# Finding the biaxial strain in its plane that gives Bi3SbTe6 (single layer) a wanted mean nearest-neighbour distance

For Bi3SbTe6 (single layer), we search for the biaxial strain in its plane that yields a mean nearest-neighbour distance of 3.099 Å, allowing a deviation of 0.003 Å. Each trial is a calculation with PBE+D3(BJ) in CP2K 2026.2. A run is possible at each of -3, -1.5, 0, +1.5 and +3 %, and these are the only settings we can use.

At 0 %, the initial run gives a value of 3.073 Å. The result up to this point is too low. It is known that stretching a crystal usually moves its atoms apart, so the setting has to be shifted accordingly, and with +3 % the calculation gives 3.101 Å. With this result inside the tolerance, the search stops, having taken two runs in total. The runs, interpolated, put the setting for exactly 3.099 Å at approximately +2.79 %.